**Solving for the strain along [001] under uniaxial stress at which Fe2CoNi8Pt (Amm2) reaches a target mean nearest-neighbour distance**

The target is a mean nearest-neighbour distance of 2.369 Å for Fe2CoNi8Pt (Amm2), within 0.004 Å. The setting to vary is the strain along [001] under uniaxial stress. Each run uses PBEsol in VASP. The search is limited to the settings -3.6, -2.4, -1.2 and 0 %.

The first run is at 0 %. It gives 2.441 Å. The value so far is too high. We know that stretching a crystal usually moves its atoms apart. The next setting is therefore -2.4 %. It gives 2.394 Å. Draw a straight line through the last two points. It meets the target near -3.7 %. At -3.6 %, the closest setting, we get 2.367 Å. Target reached: at -3.6 %, the value is 2.367 Å. The search needed three runs.